Finding the pressure that gives AlB2N3 (Fmm2) its desired minimum direct gap

At which pressure does the minimum direct gap of AlB2N3 (Fmm2) reach 5.613 eV, within 0.010 eV? Calculations with PBE0@PBE in GPAW 26.7.0 are used to answer this question. Before these calculations, the structures were relaxed with a different method, r2SCAN+rVV10. Calculations are available only at the following settings: 0, 1, 2 and 3 GPa.

At 0 GPa, the starting point, the calculation returns 5.654 eV. With the extreme setting of the first run giving too high a result, every remaining candidate lay on a single side of it. Of these, 2 GPa was tried next, and the calculation returned 5.531 eV. A straight line through the last two runs reaches the target at about 0.7 GPa. The nearest available setting is 1 GPa, which gives 5.587 eV. The target of 5.613 eV lies between the results for 0 GPa and 1 GPa, two settings that sit next to each other, and both fall outside the tolerance. The better of them is 1 GPa, with 5.587 eV. Were a setting between them available, linear interpolation indicates it would lie near 0.6 GPa.